## Adjusting pressure to reach a given change in volume per atom in ZnCd2SeS2 (P3m1)

Task: find the pressure at which the change in volume per atom of ZnCd2SeS2 (P3m1) reaches −8.102 %, within 0.300 %. Calculations with r2SCAN in VASP 6.6.1 answer this. The available settings are limited to 1.5, 3, 4.5 and 6 GPa. No other values can be run.

At 4.5 GPa, the result is −6.272 %.

The value is above target. To find the direction, the next run is at 1.5 GPa: −2.347 %.

The last two runs, joined by a straight line, meet the target at roughly 5.9 GPa. The next run is at 6 GPa: −7.974 %.

The target is met within the tolerance, which ends the search.

All runs are collected in the following table in the order of execution.

```
pressure (GPa)  change in volume (%)
4.5                           −6.272
1.5                           −2.347
6                             −7.974
```